This page records a search among 9 crystals that contain tungsten for a maximum zone-centre phonon frequency without LO shift of 280.1 cm⁻¹, within 20.0 cm⁻¹. Each candidate is calculated in turn with PET-OMAD-S in UPET.

From earlier calculations, the following values of mean nearest-neighbour distance are available for the candidates:

| candidate | mean nearest-neighbour distance (Å) |
|---|---|
| TaNbWC3 (I4mm) | 2.1773 |
| TaNb2WP4 (R3m) | 2.4514 |
| ZrNbW (Imma) | 2.8543 |
| ZrNbWC3 (P3m1) | 2.2195 |
| NbV2WGe8 (Pmmm) | 2.6494 |
| CsRbW4N12 (F-43m) | 2.1170 |
| HfWO5 (Cm) | 1.8908 |
| WC (P6_3mc) | 2.0087 |
| WMo2 (CdI2 type) | 2.7165 |

Earlier results for crystals that contain tungsten show that those with a larger mean nearest-neighbour distance mostly have a lower maximum zone-centre phonon frequency without LO shift. This was used to guide the choice of candidates.

The first candidate is WMo2, for which 232.2 cm⁻¹ is obtained. The value lies below the target, and a candidate with a smaller mean nearest-neighbour distance is taken: NbV2WGe8 (2.6494 Å), which gives 272.2 cm⁻¹. This crystal is therefore the one that was sought, and the search ends after two runs.